Among 8 crystals that contain sulfur, the search looks for a density of 4.426 g/cm³, within 0.080 g/cm³. Each candidate receives its own calculation with MACE-MPA-0 in MACE 0.3.16.

Each candidate comes with a known mean atomic mass, given below.

| candidate | mean atomic mass (u) |
|---|---|
| CdSnS2 (P4/mmm) | 73.8 |
| MgCu2SnS4 (I-4) | 49.8 |
| ScCuSO (Pmm2) | 39.1 |
| Sn5Te2SeS2 (I4mm) | 99.2 |
| Li2SO4 (P2_1/c) | 15.7 |
| ZnCd2S3 (P3m1) | 64.4 |
| Ta3NbS10 (P4mm) | 68.3 |
| Zn5TeSeS3 (Imm2) | 63.0 |

The search relies on a trend from earlier results for crystals that contain sulfur: where the mean atomic mass is higher, the density is mostly higher as well.

The search starts with Li2SO4, whose density comes out at 2.096 g/cm³. That is too low, so the next candidate has a higher mean atomic mass: ZnCd2S3, with a mean atomic mass of 64.4 u. It gives 4.419 g/cm³. The search ends here, after two runs, with this crystal as the answer.